The task is to find, among 13 crystals that contain germanium, a crystal with a minimum direct gap of 4.044 eV, to within 0.200 eV, calculating one candidate at a time with HSE06 in VASP 6.6.1. The starting point is a set of structures relaxed with PBE, a different method from the one behind these results.

For every candidate the mean atomic mass is already known, and here it is:

| candidate | mean atomic mass (u) |
|---|---|
| SiGe7Sn2C10 (C2) | 45 |
| SiGeO4 (P-3m1) | 27 |
| MgGeO3 (Cm) | 29 |
| HfGeSn2O8 (Imm2) | 51 |
| Si3Ge3N8 (Pm) | 30 |
| HfPtGe (half-Heusler) | 149 |
| Ge2SiN4 (I-42d) | 33 |
| SiGe4SnN8 (C2/m) | 39 |
| GeSn5N8 (I-4) | 56 |
| SiGe (P-6m2) | 50 |
| GePbCO6 (P2) | 43 |
| GePbO4 (Cmmm) | 57 |
| Hf2GeN4 (P2_1/m) | 69 |

For crystals that contain germanium, earlier results show that the mean atomic mass and the minimum direct gap mostly move in opposite directions, with a higher mean atomic mass going along with a smaller minimum direct gap, and that guides the search.

Beginning with GeSn5N8, we get a minimum direct gap of 1.266 eV. The value is too low. The next choice is therefore SiGeO4, which has a lower mean atomic mass of 27 u, and its result is 5.635 eV. The linear estimate from the last two results is a mean atomic mass of about 38 u. Of those left, SiGe4SnN8 is nearest, with 39 u, and it comes out at 2.511 eV. Drawing a straight line through the last two points, the target should sit near a mean atomic mass of 33 u. The closest remaining candidate is Ge2SiN4, at 33 u, which gives 3.979 eV. So this is the crystal we were looking for.